On the strain along the line at right angles to a shortest lattice vector under uniaxial stress required for a prescribed band gap of PtSe2 (single layer)

The question addressed here is at which strain along the line at right angles to a shortest lattice vector under uniaxial stress the band gap of PtSe2 (single layer) reaches 1.24 eV, within 0.01 eV. It is answered by LDA calculations in SIESTA 5.4.2. The available runs are restricted to 0, +1, +2 and +4 %, and no intermediate settings can be computed.

A first calculation at +1 % gives 1.28 eV. As the result is too high and its dependence on the setting is not yet known, a second run follows at 0 %, which yields 1.31 eV. The straight line through the two most recent results meets the target at roughly +2.3 %. At +2 %, the nearest setting that can be used, the calculation gives 1.24 eV. This value meets the target of 1.24 eV within the tolerance, and no further run is needed.